# A crystal with a set density among crystals of four elements

Which of 13 crystals of four elements has a density of 18.883 g/cm³, within 0.300 g/cm³? The density is calculated for one candidate at a time, with PBE in GPAW. The mean atomic mass is already known for every candidate:

```
candidate	structure	mean atomic mass (u)
ScAl2BSb4	P3m1	75
HfZn2PbO6	R3	61
TaSn2BiO6	Fm-3m	72
TiCoRuSi6	Imm2	42
BaHfAl2O6	P4/mmm	47
HfTi2NbSi4	Pmm2	60
AlNiWMo	F-43m	91
CrWTeO9	P3m1	42
ScZn2CuS4	I-42m	46
TiTaNbIr9	P4mm	171
KTiPBr2	P-6m2	56
GaIn2SbAs2	P3m1	95
Zr2HfTi3H6	Pm	43
```

Guide for this search: among crystals of four elements, those with a higher mean atomic mass mostly have a higher density. This comes from earlier results. First: HfTi2NbSi4. Result: 6.298 g/cm³. The result is below the target. TiTaNbIr9 has a higher mean atomic mass (171 u) and is tried next. It gives 19.090 g/cm³. The target was 18.883 g/cm³. This crystal meets it. No further candidates are needed.